Using PBE in the unnamed plane-wave code, we calculate the net spin moment per atom of 8 crystals of space group Fm-3m that contain oxygen one by one until one reaches 0.9 μB within 0.1 μB. From earlier calculations, the volume per atom of each candidate is known:

\begin{tabular}{lr}
\hline
candidate & volume per atom (Å³) \\
\hline
MnNi6O8 & 9.867 \\
KCa2OsO6 & 15.181 \\
La2CoSnO6 & 13.063 \\
Ca2CuOsO6 & 12.108 \\
NaLaRu2O6 & 12.068 \\
Ba2FeMoO6 & 13.421 \\
Ba2NbRuO6 & 13.511 \\
Pr2ZrCoO6 & 12.402 \\
\hline
\end{tabular}

The search draws on earlier results for crystals of space group Fm-3m that contain oxygen, in which the net spin moment per atom is mostly smaller where the volume per atom is larger.

For Ca2CuOsO6, the first candidate, we obtain a net spin moment per atom of 0.3 μB. Too low. The next candidate, MnNi6O8, has a smaller volume per atom (9.867 Å³) and yields 0.9 μB. This crystal meets 0.9 μB, and the search concludes.